## A wanted band gap for CdSe (wurtzite) by adjusting the thickness of a film with (10-10) faces

At which thickness of a film with (10-10) faces does the band gap of CdSe (wurtzite) reach 1.35 eV, within 0.03 eV? Runs with PBE in VASP answer this. The choice is limited to 3.8, 7.6, 11.4 and 15.2 Å, since calculations are possible at these settings and at no others.

The first run, at 15.2 Å, gives 1.02 eV.

The opening run, at the extreme setting, gave a value below the target. That leaves settings on a single side, and 11.4 Å came next, with a result of 1.14 eV.

The step helped but fell short. Further on, at 7.6 Å, the result is 1.34 eV.

That result is within the tolerance, and the search stops after three runs.